To find a crystal among 8 crystals that contain sulfur with a minimum direct gap of 2.5 eV (within 0.1 eV), candidates were calculated one after another at the PW91 level using FLEUR. All calculations were carried out on structures that had been relaxed beforehand using PBEsol.

The following table lists the mean atomic mass, already known, for each of the candidates.

| candidate | mean atomic mass (u) |
|---|---|
| PbS (rock salt) | 119.63 |
| Na2S (antifluorite) | 26.01 |
| MgZnCdS3 (P3m1) | 49.71 |
| ZnCd3S4 (P-43m) | 66.36 |
| TaCu3Se3S (R3m) | 80.07 |
| InTlS2 (P6_3/mmc) | 95.83 |
| ZnCdSeS (R3m) | 72.21 |
| Mg2SeS (P-4m2) | 39.91 |

In earlier results for crystals that contain sulfur, crystals with a higher mean atomic mass mostly had a smaller minimum direct gap, which guides the selection here. For the first candidate, MgZnCdS3, the calculation gives 1.3 eV. With the result below the target, we turned to Na2S, whose mean atomic mass of 26.01 u is lower, and found 2.6 eV. As this value agrees with 2.5 eV within the tolerance, this is the crystal sought, and the search ends here.